For AlGa2In3P6 (Pm), which pressure brings the lattice parameter a to 5.6006 Å? We accept a result within 0.0060 Å. Calculations are done with PBEsol, using VASP 6.6.1. Runs are possible only at 0, 1.5, 3 and 6 GPa.

First run: 6 GPa. Result: 5.5381 Å. The current result is too low. We know that pressure usually shortens the lattice parameters. So we move to 3 GPa. The result there is 5.5972 Å. Close enough. The search stops after two runs.